The question is which of 13 crystals that contain nickel has a mean nearest-neighbour distance equal to 2.0877 Å to within 0.0200 Å. Candidates are calculated one after another with PBE, using Quantum ESPRESSO. The following table gives the mean atomic mass of every candidate, which is available in advance.

```
candidate	structure	mean atomic mass (u)
MnCo2Ni	I4/mmm	57.87
TiNiSiGe	Pmn2_1	51.82
Ni3Pd	Pmmn	70.62
Na2Ni3Pd3Ge4	P6/mmm	69.32
Ni3Cu	Pmmm	59.91
NbCo2Ni	P4/mmm	67.37
Mn2NiAg	P4/mmm	69.11
MnFeNiPt	Pmmm	91.14
Mn2Ni2N	Cmmm	48.25
Ni2PdPt	P4mm	104.72
Al2CoNi	R3m	42.90
CdNi2Au2Ge	P-6m2	116.06
Sr2NiIrO6	I4/m	52.21
```

For crystals that contain nickel, earlier results indicate that mean atomic mass and mean nearest-neighbour distance mostly rise together: a higher mean atomic mass goes with a larger mean nearest-neighbour distance. This relation is used to select candidates. For Mn2Ni2N, the first crystal calculated, the mean nearest-neighbour distance comes out as 1.9305 Å. To raise the result, NbCo2Ni is chosen, whose mean atomic mass is higher (67.37 u). Its value is 2.5066 Å. A straight line through the last two results puts the target at a mean atomic mass of about 53.47 u. Of the remaining candidates, Sr2NiIrO6 (52.21 u) comes nearest. It gives 2.0909 Å. This crystal is the one sought, and the search ends.